This page records a search for the biaxial strain in the (111) plane that brings the volume per atom of AgBr (rock salt) to 22.91 Å³ (tolerance 0.01 Å³), using PBEsol as implemented in GPAW 26.7.0. The setting may take the values -1, -0.5, 0, +0.5 and +1 % and no others.

At +1 %, the initial calculation yields 23.00 Å³. So far the value is too high. It is known that stretching a crystal usually gives it more volume. The search therefore continues with 0 %, and the result is 22.91 Å³. The tolerance is satisfied with this run, which concludes the search after two runs.